# The ionisation energy across films with (11-20) faces and the search for a desired value

There are 8 films with (11-20) faces to choose from, and the aim is an ionisation energy of 5.51 eV, within 0.04 eV. Each candidate's ionisation energy is computed separately at the PBEsol level in CP2K 2026.2.

Previous calculations provide the band gap for all of the candidates. These values are given below.

```
candidate        crystal structure             film  band gap (eV)
SrTa2O6(11-20)               P-31m           10.6 Å          4.317
Zn5Se2S3(11-20)                R3m            5.8 Å          2.492
CdO(11-20)                wurtzite            3.6 Å          1.121
CdHg2Se3(11-20)               P3m1            4.3 Å          1.425
ZnCdO2(11-20)                 P3m1            8.4 Å          0.729
GaSb(11-20)               wurtzite            6.5 Å          0.421
GaAlN2(11-20)                 P3m1            4.7 Å          1.628
SiGeSn2(11-20)                 R3m  6.4 Å, H-capped          1.148
```

In earlier results for films with (11-20) faces, the band gaps and ionisation energies have mostly risen together, a larger band gap usually meaning a higher ionisation energy. The selection follows this pattern.

We begin with GaAlN2(11-20), which gives 5.57 eV. As the result exceeds the target, the next candidate should have a smaller band gap. CdHg2Se3(11-20), with 1.425 eV, yields 5.49 eV. This is the crystal that was sought, and the search ends after two runs.